Here the task is to find the pressure that brings the minimum direct gap of Rb3SbBr6 (Fm-3m) to 2.596 eV, with a tolerance of 0.020 eV. The runs are done with PBEsol in ABINIT. The runs I have available cover 0, 1.5, 3 and 6 GPa and nothing in between.

The first run, at 0 GPa, gives 2.767 eV. My first run used a setting at one end of the range, and the value came out too high. That leaves settings on one side only, so I try 3 GPa next, which gives 2.658 eV.

Drawing a straight line through the last two results, I expect the target near 4.7 GPa. I take the closest available setting, 6 GPa, and get 2.543 eV. No available setting works here. The target of 2.596 eV falls between the results of the neighbours 3 GPa and 6 GPa, and neither is within the tolerance. The closest is 6 GPa at 2.543 eV. Interpolating linearly, I would expect the target at roughly 4.6 GPa.

For reference, here are all of these runs in the order I carried them out.

| pressure (GPa) | minimum direct gap (eV) |
|---|---|
| 0 | 2.767 |
| 3 | 2.658 |
| 6 | 2.543 |